This section finds the thickness of a film with (100) faces giving Mo2AsP (Pmn2_1) a work function of 4.450 eV, within 0.007 eV, using r2SCAN calculations in VASP 6.6.1. Structure relaxation was carried out with PBE prior to the calculations reported here. The permitted settings are 5, 6.6, 8.3 and 9.9 Å. No other values can be requested.

Run 1: 9.9 Å, result 4.426 eV. 8.3 Å is run second. The first run used an extreme setting and gave too low a value, which leaves only settings on one side. The value for 8.3 Å is 4.432 eV. The value moved toward the target but did not reach it, so 6.6 Å is tried next. It gives 4.449 eV. With 4.449 eV at 6.6 Å, the target of 4.450 eV is met after three runs.